At which thickness of a film with (001) faces does the mean nearest-neighbour distance of SiO2 (rutile) reach 1.70 Å, within 0.01 Å? Calculations with PBE in the unnamed code are used to answer this question. Calculations are available only at the following settings: 4, 8.1, 12.1 and 16.2 Å.

A first calculation at 4 Å yields 1.67 Å. With the extreme setting of the first run giving too low a result, every remaining candidate lay on a single side of it. Of these, 8.1 Å was tried next, and the calculation returned 1.70 Å. The value is acceptably close to 1.70 Å, and no further runs are required.